For 11 crystals of space group Pmmm, the task is to find one whose Debye temperature equals 675.99 K within 20.00 K, by calculating the Debye temperature of single candidates in VASP 6.6.1 with PBEsol.

Earlier calculations provide the mean nearest-neighbour distance for every candidate, as shown below.

```
candidate  mean nearest-neighbour distance (Å)
SiGeSn2O8                               1.9064
FeCoPt2                                 2.6374
NbCoIrRu                                2.6601
Ta2AlCu                                 2.7492
SrCaAsCl                                2.8884
Si3GeO8                                 1.7867
Pb4Te3Se                                3.1487
Nb2AlCu                                 2.7129
SnSiO4                                  1.8786
Sn4TeSe2S                               2.9356
TiCu2Mo                                 2.5832
```

Earlier results for crystals of space group Pmmm show that those with a larger mean nearest-neighbour distance mostly have a lower Debye temperature. This is used to guide the choice of candidates. The search begins with Si3GeO8, giving 1019.96 K. As the last result is too high, TiCu2Mo, with a larger mean nearest-neighbour distance (2.5832 Å), was calculated next and gave 375.47 K. As the last result is too low, SiGeSn2O8, with a smaller mean nearest-neighbour distance (1.9064 Å), was calculated next and gave 628.19 K. To bring the value up, the next pick had a smaller mean nearest-neighbour distance. It was SnSiO4, whose mean nearest-neighbour distance was 1.8786 Å, and the result was 681.01 K. This crystal reproduces 675.99 K within the tolerance and is therefore the one that was looked for.